### On the dependence of the mean nearest-neighbour distance of Ge2Sb2Te5 (Cm) on biaxial strain in the (001) plane

At which biaxial strain in the (001) plane does the mean nearest-neighbour distance of Ge2Sb2Te5 (Cm) reach 2.963 Å, within 0.002 Å? Calculations with CHGNet 0.3.0 in the chgnet package are used to answer this. Calculations are available at 0, +1, +2 and +3 % and at no other settings.

Starting at 0 % gives a value of 2.969 Å. The first run was placed at one end of the range of settings, and its result came out too high. Only settings on one side are left to try, so the search moves to +2 %, which gives 2.949 Å. Fitting a straight line to the last two runs gives an estimate of about +0.6 % for the target. With +1 % as the nearest available setting, the result is 2.964 Å. This lies within the tolerance of the target, and the search ends after three runs.